The task is to find, among 16 crystals of three elements, one with a Fermi velocity within 0.3 ×10⁵ m/s of 10.0 ×10⁵ m/s. Each candidate requires a separate PW91 calculation in Elk 10.4.9. All calculations use structures previously relaxed with PBEsol.

Known mean atomic mass of the candidates:

| candidate | structure | mean atomic mass (u) |
|---|---|---|
| ScBN2 | P4/mmm | 20.95 |
| Si2GeC | P-4m2 | 35.20 |
| SrAlSi | P-6m2 | 47.56 |
| HfWC2 | P4/mmm | 96.59 |
| MgAuSn | half-Heusler | 113.33 |
| ZrMoN2 | P-6m2 | 53.80 |
| PdPtSn2 | P-3m1 | 134.73 |
| LaAlSi | P-6m2 | 64.66 |
| NbAgP2 | R-3m | 65.68 |
| NiPdSn2 | P-3m1 | 100.63 |
| Pt2SbAs | P-6m2 | 146.71 |
| HfMoC2 | P4/mmm | 74.62 |
| GePb2C | P-4m2 | 124.76 |
| Cu2AsF | P-4m2 | 55.25 |
| AgPdSn2 | P-3m1 | 112.93 |
| Cu2PF | P-4m2 | 44.27 |

Rule from earlier results, limited to crystals of three elements: a higher mean atomic mass mostly goes with a higher Fermi velocity. This rule guides the choice.

1. Starting with Cu2AsF, the calculated Fermi velocity is 6.9 ×10⁵ m/s.
2. The value is below the target, which calls for a higher mean atomic mass. AgPdSn2, at 112.93 u, gives 9.9 ×10⁵ m/s.

The tolerance is met, and this crystal is the one looked for. The search took two runs.